Setting the strain along [1-100] under uniaxial stress so that TaNbC2 (R-3m) has the required volume per atom

Find the strain along [1-100] under uniaxial stress that brings the volume per atom of TaNbC2 (R-3m) to 10.962 Å³ within 0.005 Å³. Calculations use PET-OMAD-S in UPET. Restrict the search to -2.25, -1.5, -0.75 and 0 %, since these are the only settings at which runs can be carried out.

We start at −1.5 % and obtain 10.930 Å³. So far the result is too low, and stretching a crystal usually gives it more volume. This points to 0 %, where we obtain 10.991 Å³. A straight line through the two latest results meets the target near −0.71 %, so the next run is at −0.75 %: 10.960 Å³. That lies within the tolerance, and the search is complete after three runs.